At which strain along [0001] under uniaxial stress does the density of Zn2TeSe (R3m) come to 5.615 g/cm³, within 0.004 g/cm³? This is determined by calculations with LDA in CP2K. The available settings are limited to 0, +1, +2 and +3 %, and no runs are possible in between.

Starting at 0 %, the result is 5.702 g/cm³. The result so far is too high, and stretching a crystal usually lowers its density. On that basis the search continues with +1 %, which returns 5.674 g/cm³.

A straight line through the two latest points meets the target near +3.1 %, so +3 % is chosen. Result: 5.617 g/cm³. This is within tolerance of the target, and the search ends.